For CsSnBr3 (Pnma), the question is which share of Br replaced by Cl gives a lattice parameter b of 4.2535 Å, to within 0.0090 Å. It is answered with PBEsol calculations in GPAW. The choice of setting is confined to 0, 16.7, 58.3, 91.7 and 100 %.

First run: 4.4185 Å at 16.7 %.

The value is too high. With only one run the direction is unknown, so a second run follows at 91.7 %, giving 4.2717 Å.

The direction is right, the step too small. A run further on, at 100 %, yields 4.2480 Å.

That is close enough to 4.2535 Å, and the search finishes here.